## Finding a crystal with the right effective hole mass among crystals of two elements

Our goal is to find, among 10 crystals of two elements, a crystal with an effective hole mass of 0.204 mₑ, to within 0.050 mₑ. The effective hole mass is calculated with r2SCAN+D3(BJ) in VASP 6.6.1, one candidate at a time. One thing to keep in mind is that the structures were relaxed with PBE+D3(BJ) before these calculations were done. We start from what earlier calculations tell us about the band gap of each candidate:

| candidate | structure | band gap (eV) |
|---|---|---|
| Sb2S3 | Pnma | 1.34 |
| Bi2Se3 | R-3m | 0.40 |
| Sb2Te3 | Pnma | 0.45 |
| TeSe5 | C2 | 0.50 |
| InTe | R3m | 0.53 |
| HgS | P3_221 | 1.48 |
| Bi2Te3 | R-3m | 0.47 |
| SnS2 | CdI2 type | 1.53 |
| Bi2S3 | Pnma | 1.46 |
| PbO | Pmn2_1 | 2.07 |

Among crystals of two elements, earlier results show that a larger band gap mostly comes with a larger effective hole mass. This guides which candidate we try next.

Starting with Bi2S3, the effective hole mass is 1.415 mₑ. The result exceeds the target. The next choice, InTe, has a smaller band gap of 0.53 eV and gives 0.156 mₑ. InTe meets the target with 0.156 mₑ. That took two runs.